### Tuning the band gap of HfSe2 (CdI2 type) through the number of layers

To find the number of layers that gives HfSe2 (CdI2 type) a band gap of 0.84 eV (within 0.01 eV), I ran VASP with r2SCAN+rVV10 at several settings. The structures were relaxed first, with PBE+D3(BJ). These calculations used them as they were. We can only run it at 1, 2, 3 and 4 layers.

The first run, at 4 layers, gave 0.66 eV. The value from the first run was too low, and that run already used an extreme setting. So the search can only go one way. 3 layers comes next and gives 0.69 eV. The step helped but fell short. So I went further, to 2 layers. That gave 0.73 eV. The last step moved toward the target without reaching it. A run further along, at 1 layer, gave 0.84 eV. This lies within the tolerance of the target. The search took four runs.

Here are all the runs, in the order I made them.

| layers | band gap (eV) |
|---|---|
| 4 | 0.66 |
| 3 | 0.69 |
| 2 | 0.73 |
| 1 | 0.84 |